# Finding a crystal with a wanted minimum direct gap among crystals of three elements

In this example, the question is which of 12 crystals of three elements has a minimum direct gap of 5.768 eV, within 0.200 eV. We calculate the minimum direct gap for one candidate at a time, using TASK in GPAW 26.7.0. These calculations start from structures that had already been relaxed with PBEsol.

The following table shows the mean atomic mass of each candidate, known in advance.

<table>
<tr><th>candidate</th><th>mean atomic mass (u)</th></tr>
<tr><td>ZnBeSe2 (R3m)</td><td>58.1</td></tr>
<tr><td>Hg2SeS (P3m1)</td><td>128.1</td></tr>
<tr><td>SrTiO3 (P4mm)</td><td>36.7</td></tr>
<tr><td>BaZrO3 (cubic perovskite)</td><td>55.3</td></tr>
<tr><td>CsMgF3 (cubic perovskite)</td><td>42.8</td></tr>
<tr><td>MgGeO3 (C2/m)</td><td>29.0</td></tr>
<tr><td>ZnHgSe2 (P3m1)</td><td>106.0</td></tr>
<tr><td>Mg3AsH3 (Pm-3m)</td><td>21.6</td></tr>
<tr><td>Li8SnO6 (R-3)</td><td>18.0</td></tr>
<tr><td>HfSiC2 (P3m1)</td><td>57.6</td></tr>
<tr><td>Mg3SbH3 (Pm-3m)</td><td>28.2</td></tr>
<tr><td>ZnCd3Te4 (P-43m)</td><td>114.1</td></tr>
</table>

Since earlier results for crystals of three elements show that a higher mean atomic mass mostly comes with a smaller minimum direct gap, the mean atomic mass gives us a hint about where to look.

First on the list is Mg3AsH3, which gives a minimum direct gap of 4.627 eV.

Because the result is too low, we choose Li8SnO6, whose mean atomic mass of 18.0 u is lower. Its result is 5.907 eV.

This crystal matches the target, which ends the search after two runs.